### Searching crystals of space group Cm for a given effective electron mass

Which of 9 crystals of space group Cm has an effective electron mass of 0.69 mₑ, within 0.01 mₑ? The effective electron mass is calculated for one candidate at a time, with PBE in Quantum ESPRESSO 7.5. The minimum direct gap of each candidate is known from earlier calculations and is listed below.

| candidate | minimum direct gap (eV) |
|---|---|
| ScInO3 | 2.367 |
| MgZn3Te4 | 1.165 |
| Sc2AlIn2BN6 | 1.422 |
| ScAlO3 | 4.157 |
| Al5BP6 | 1.205 |
| AlGa5N6 | 2.083 |
| Sc2AlGaIn2N6 | 1.662 |
| YSc3Al2N6 | 0.751 |
| Lu3GaO6 | 3.022 |

Earlier results indicate that, for crystals of space group Cm, the effective electron mass is mostly larger where the minimum direct gap is larger. The choice of candidates follows this pattern. First in line is AlGa5N6, with a calculated value of 0.19 mₑ. Too low. A larger minimum direct gap should help, so Lu3GaO6 (3.022 eV) comes next and yields 0.41 mₑ. The value falls short of the target, so the next choice is ScAlO3, whose minimum direct gap is larger at 4.157 eV. Its result is 0.69 mₑ. This is the crystal that was sought, and no further candidates need to be checked.